Using PET-OMAD-S in UPET 0.3.1, we calculate the elastic constant C44 of 8 crystals of space group P4/mmm that contain carbon one after the other until one reaches 130 GPa within 3 GPa. The starting point is the formation energy of each candidate, which earlier calculations supply as follows.

```
candidate  formation energy (eV/atom)
HfNbC2                          −0.85
Y6AlPbC2                        −0.57
Hf2SiC                          −0.41
HfTaC2                          −0.89
Nb4CN3                          −1.05
TiMoC2                          −0.49
ZrSiCN                          −0.46
TiAlC2                          −0.12
```

The choice of the next candidate follows a trend seen in earlier results for crystals of space group P4/mmm that contain carbon: a higher formation energy mostly comes with a lower elastic constant C44. We take HfNbC2 first and obtain an elastic constant C44 of 123 GPa. We are below the target and move to HfTaC2, whose formation energy of −0.89 eV/atom is lower. This gives 128 GPa. Here the result agrees with the target of 130 GPa, which identifies this crystal as the one sought.